**Which of the crystals of space group Fm-3m that contain tin has the density of states near the Fermi level we need**

The question for this entry: which of 8 crystals of space group Fm-3m that contain tin has a density of states near the Fermi level of 0.237 states/eV per atom, within 0.010 states/eV per atom? We calculate the density of states near the Fermi level with HSE06 in the unnamed code, one candidate at a time. Before these calculations, all structures had been relaxed with r2SCAN. Each candidate's mean atomic mass is known in advance and given below.

| candidate | mean atomic mass (u) |
|---|---|
| Nb6AlSnC2 | 73 |
| AlFe6SnC2 | 50 |
| Zr6AlSnC2 | 72 |
| InCu6Sn | 77 |
| InAu6Sn | 177 |
| Ti6AlSnC2 | 46 |
| InAg6Sn | 110 |
| InPd6Sn | 109 |

For crystals of space group Fm-3m that contain tin, earlier results show a density of states near the Fermi level that is mostly lower where the mean atomic mass is higher. We let this guide which candidate to try.

We begin with Nb6AlSnC2 and obtain 1.209 states/eV per atom. Above target, so we go to InAu6Sn, whose mean atomic mass is higher at 177 u. Result: 0.241 states/eV per atom. That is close enough to 0.237 states/eV per atom, and this crystal is the one we were after.